### Adjusting the pressure to set the change in volume per atom of FePdAs2Se2 (P2_1)

We sought the pressure at which the change in volume per atom of FePdAs2Se2 (P2_1) reaches -4.155 %, within 0.300 %, using PBEsol calculations in GPAW. Runs can be carried out only at 2.5, 5, 7.5 and 10 GPa, with no intermediate settings.

Starting at 10 GPa, we obtain -6.152 %.

With the first run placed at one end of the range of settings and its result too low, all remaining candidates lie on a single side. Among them, 7.5 GPa comes next, and it gives -4.812 %.

The value approaches the target but does not yet reach it. Going further, to 2.5 GPa, gives -1.761 %.

The target thus lies between the results at 2.5 GPa and 7.5 GPa, so the next run was made at 5 GPa, between the two, giving -3.355 %.

The search ends without a setting inside the tolerance. The neighbouring settings 5 GPa and 7.5 GPa give results on either side of -4.155 %, and of these, 7.5 GPa is the closer, with -4.812 %. Linear interpolation between the two gives about 6.4 GPa for the target.